At which biaxial strain in the (0001) plane would the volume per atom of Li2ZnAg4Pb (R-3m) come to 17.561 Å³, within 0.030 Å³? We answered this with PET-OMat-S runs in UPET. Runs were possible only at -3.6, -2.4, -1.2 and 0 %.

The search began at -1.2 %, with a result of 17.779 Å³.

Because stretching a crystal usually gives it more volume, and the value so far was too high, we moved to -2.4 %. It gave 17.566 Å³.

That result lay close enough to the target of 17.561 Å³, so no further runs were made.